The search covers 10 crystals that contain selenium, looking for a density of 5.24 g/cm³ with a tolerance of 0.20 g/cm³. Each candidate is calculated separately with r2SCAN+D3(BJ) in VASP 6.6.1.

Each candidate comes with a known mean atomic mass, listed here.

```
candidate,structure,mean atomic mass (u)
TaNbSe2S2,P3m1,82.7
SnSeS,P6_3mc,76.6
GaAgSeS,P-6m2,72.2
PtSeS,P3m1,102.0
TaMo3Se8,Pmm2,91.7
Al8Se5S3,P3m1,44.2
Hg4Se3S,Pm,133.9
K2Se,antifluorite,52.4
NbGaTe2Se2,P-6m2,96.0
HfPt3Se5S3,Pm,104.6
```

For crystals that contain selenium, earlier results link a higher mean atomic mass with a higher density in most cases, which indicates where to look next.

K2Se comes first and gives 2.36 g/cm³. The value is too low, which points to a higher mean atomic mass. The next candidate, TaMo3Se8 at 91.7 u, gives 7.32 g/cm³. A straight line through the last two results puts the target at a mean atomic mass of about 75.2 u. Of the remaining candidates, SnSeS comes nearest with 76.6 u and gives 5.18 g/cm³. This is the crystal sought, and the search ends.